The aim here is to find the biaxial strain in the (001) plane at which CoNiPt (Imm2) has an in-plane stress of -3.7 GPa, to within 0.7 GPa. The runs were done with PBE in Quantum ESPRESSO. Calculations are available only at the following settings: -2, -1, +1 and +2 %.

Starting from +2 %, the first result is 6.9 GPa.

The value so far is too high. Since more stretching needs more tensile stress, the next setting to try is +1 %, which gives 3.5 GPa.

A straight line through the last two runs reaches the target at about -1.1 %. The nearest available setting is -1 %, which gives -3.8 GPa.

That meets the target within the tolerance, which ends the search after three runs.